This entry seeks, among 13 point defects in crystals that contain oxygen, one with a maximum gap near the Fermi level of 3.080 eV, within 0.100 eV. The maximum gap near the Fermi level is calculated for one candidate at a time with PBE in Quantum ESPRESSO. The table lists the distance to the site's neighbours for each candidate, known from earlier calculations.

| candidate | crystal structure | defect | mean distance to neighbours (Å) |
|---|---|---|---|
| LaNbO4 | I4_1/a | Ba-doped, cell of 24 atoms | 2.70 |
| Zr3HfO8 | P-42m | Nb-doped, cell of 24 atoms | 2.02 |
| La2O3 | P-3m1 | N-doped, cell of 30 atoms | 2.78 |
| WO3 | Im-3 | Mo-doped, cell of 32 atoms | 1.91 |
| K2TaNbO6 | Fm-3m | Ca-doped, cell of 30 atoms | 2.79 |
| LiAlO2 | R-3m | 25% Cd, +1% biaxial strain in the (0001) plane | 2.12 |
| K2TaBiO6 | Fm-3m | H-doped, cell of 30 atoms | 2.12 |
| K2CaC2O6 | R-3m | Ba-doped, cell of 44 atoms | 2.95 |
| Al3InO6 | R3 | Zr-doped, cell of 40 atoms | 2.11 |
| Na5MnO4 | Pmn2_1 | 6.25% N | 1.73 |
| ZrO2 | P4_2/nmc | Y-doped, cell of 24 atoms | 2.28 |
| W3MoO12 | Pmm2 | Ta-doped, cell of 32 atoms | 1.95 |
| Ga2O3 | C2/m | 25% Ge | 1.91 |

Within point defects in crystals that contain oxygen, earlier results link a larger distance to the site's neighbours to a larger maximum gap near the Fermi level in most cases, which guides the choice of candidates.

The search opens with Ba-doped LaNbO4, whose maximum gap near the Fermi level comes out as 4.129 eV.

Too high a value calls for a smaller distance to the site's neighbours. The candidate Y-doped ZrO2, with 2.28 Å, is calculated next and gives 4.061 eV.

With the result too high, Nb-doped Zr3HfO8 is chosen for its smaller distance to the site's neighbours of 2.02 Å. It returns 3.130 eV.

This is the crystal the search was looking for, found after three runs.